# Target volume per atom of Ca (fcc): scan over pressure

We searched for the pressure that brought the volume per atom of Ca (fcc) to 42.2 Å³, within 0.3 Å³, using PBE calculations in the unnamed plane-wave code. Only the settings -2, -1, 0, 0.3, 1.5, 3 and 5 GPa were accessible to the calculations.

Starting at -2 GPa, the calculation returned 48.9 Å³. Because pressure lowers the volume per atom, a value that was too high pointed towards 0.3 GPa. The run at 0.3 GPa gave 41.5 Å³.

From the last two runs, a linear estimate placed the target near 0.08 GPa. We used the closest available setting, 0 GPa, and obtained 42.2 Å³. That result was close enough to 42.2 Å³, so the search stopped after three runs.